The question is at which strain along [0001] under uniaxial stress the band gap of Zn5SeS4 (R3m) reaches 1.67 eV, within 0.01 eV. It is answered by calculations with PBEsol in VASP. At settings other than -2, -1, 0, +1 and +2 %, no runs could be done.

The first run, at 0 %, gives 1.55 eV. The value lies below the target. To establish the direction of change, a further run is made at +2 %, which yields 1.41 eV. A straight line through the last two runs reaches the target at about -1.7 %. The nearest available setting is -2 %, which gives 1.67 eV. The result therefore agrees with the target of 1.67 eV within the tolerance, and no further run is needed.

The following table records each run in the sequence in which it was made.

```
strain (%)  band gap (eV)
0                    1.55
2                    1.41
-2                   1.67
```